## Searching crystals that contain strontium for a chosen shear modulus

Among 9 crystals that contain strontium, one with a shear modulus of 9.0 GPa, within 2.0 GPa, is wanted. The calculations are done with MACE-MPA-0 in MACE 0.3.16, candidate by candidate. The table below collects the formation energy of the candidates, taken from earlier calculations.

| candidate | structure | formation energy (eV/atom) |
|---|---|---|
| BaSrTi2O6 | Fm-3m | -3.25 |
| Sr2CaSe3 | P-3m1 | -2.06 |
| SrSi2 | CdI2 type | -0.37 |
| BaSrCuO3 | Pmmn | -2.14 |
| SrZrO3 | cubic perovskite | -3.35 |
| Sr2TiIrS6 | I4/m | -1.16 |
| Sr2Pb2As3Cl3 | Cm | -1.13 |
| SrZrTeO2 | P4/mmm | -2.24 |
| SrZrO3 | P4/mbm | -3.39 |

The choice of candidate is guided by earlier results for crystals that contain strontium, in which a higher formation energy mostly came with a lower shear modulus.

We begin with SrZrO3 (P4/mbm). Its shear modulus comes out as 87.1 GPa.

That is too high. Moving to a higher formation energy, we take Sr2Pb2As3Cl3, whose formation energy is -1.13 eV/atom. Its result is 9.2 GPa.

With a result this close to 9.0 GPa, this crystal is the answer, found after two runs.